The pressure is sought at which GaInCu2S4 (I-42m) has a minimum direct gap of 0.68 eV (tolerance 0.01 eV). Runs are done with r2SCAN in VASP 6.6.1. No settings other than 0, 1.5, 3, 4.5 and 6 GPa can be run.

Run 1 at 0 GPa: 0.61 eV.

With 3 GPa, the next run gives 0.75 eV. This follows from the first run, which used the outermost setting and returned a value that was too low, so only one side of the range was left to search.

A straight line through the last two runs reaches the target at about 1.5 GPa. The nearest available setting, 1.5 GPa, gives 0.68 eV.

That meets the target of 0.68 eV within the set tolerance, so no further runs are needed.